The goal is a lattice parameter b of 3.7029 Å for Cd2Si2P3I3 (Cm), with a tolerance of 0.0040 Å. We vary the pressure and calculate each case with rev-vdW-DF2 in VASP. The available settings are limited to 0, 1, 2 and 4 GPa. Other settings cannot be computed.

We start at 0 GPa. The result is 3.7339 Å. Here the result is too high. Since pressure usually shortens the lattice parameters, we can tell where to look rather than guess. The next run uses 1 GPa, and it yields 3.7141 Å. From the last two points, a straight line predicts the target at roughly 1.6 GPa. At 2 GPa, the nearest available setting, we get 3.6937 Å. No available setting meets the target. Between the neighbours 1 GPa and 2 GPa the result crosses 3.7029 Å, but both miss it by more than the tolerance. The nearer one is 2 GPa, which gives 3.6937 Å. Drawing a straight line between them, we would expect the target at about 1.5 GPa.